# Finding the shear strain between [1-100] and [0001] at which MgCdC2O6 (R-3) reaches a target minimum direct gap

At what shear strain between [1-100] and [0001] is the minimum direct gap of MgCdC2O6 (R-3) equal to 6.087 eV, within 0.005 eV? We answer with HSE06@PBE runs in GPAW. Structures: relaxed with PBE before the calculations reported here. We may compute the crystal at 0, +1.8, +3.6 and +5.4 % and at no other setting.

Start at 0 %: the result is 6.119 eV. Result of the first run: too high, at the end of the range. Hence the search continues on the one remaining side, with +3.6 %, which gives 6.059 eV. A linear estimate gives about +1.9 %. The nearest setting that can be run is +1.8 %. It gives 6.089 eV. This matches 6.087 eV within the tolerance, which ends the search.